The volume per atom of LuYO3 (P-3m1) is to reach 12.813 Å³, within 0.008 Å³, by choice of the biaxial strain in the (0001) plane. Runs use PBEsol in VASP. The settings open to calculation are -0.5, 0, +0.5 and +1 %, and no others.

A first run at +0.5 % yields 12.757 Å³. The current value is too low. It is known that stretching a crystal usually gives it more volume. The next setting is therefore +1 %, giving 12.811 Å³. This is within the tolerance. The search is complete after two runs.